We want the pressure at which PdPt3Si2Ge2 (Pm) has a density of 12.05 g/cm³, within 0.03 g/cm³. The calculations for this are done with r2SCAN in VASP 6.6.1. One practical point before we go on: calculations can be done only at 0, 2, 4 and 8 GPa.

For a start, we try 0 GPa, which gives 11.79 g/cm³. The current result is too low. We can use what we know, namely that pressure raises the density, to pick 4 GPa as the next setting. It gives 12.06 g/cm³. That is close enough to the target of 12.05 g/cm³, so the search stops here after two runs. Interpolating between the runs, the value would be exactly 12.05 g/cm³ at about 3.85 GPa.